Biaxial strain in the (001) plane as a means of setting the density of SnO2 (rutile)

The question addressed here is what biaxial strain in the (001) plane gives SnO2 (rutile) a density of 6.82 g/cm³, within 0.01 g/cm³. It is answered by a sequence of rigid-ion Morse calculations in LAMMPS 22 Jul 2025. Calculations are available only at the following settings: 0, +0.5, +1 and +1.5 %.

The search begins at +1 %, where the result is 6.87 g/cm³. So far the result is too high. It is known that stretching a crystal usually lowers its density. The search therefore moves to +1.5 %, which yields 6.83 g/cm³. With this result inside the tolerance, the search is complete after two runs.